**Pressure required for a target minimum direct gap in CaClF (P4/nmm)**

For CaClF (P4/nmm), the pressure that gives a minimum direct gap of 7.243 eV within 0.010 eV is determined with HSE06@PBE, using GPAW 26.7.0. Structural relaxation had been carried out separately, with PBEsol, prior to these calculations. Runs are restricted to 0, 2.5, 5 and 10 GPa.

The first run, at 0 GPa, gives 7.329 eV.

5 GPa was chosen next and gave 7.177 eV. It was selected because the first run, made at an extreme setting, gave a value that was too high, which leaves only the settings on one side.

A straight line through the last two runs reaches the target at about 2.8 GPa. The nearest available setting, 2.5 GPa, gives 7.248 eV.

The tolerance is met, and the search is concluded after three runs.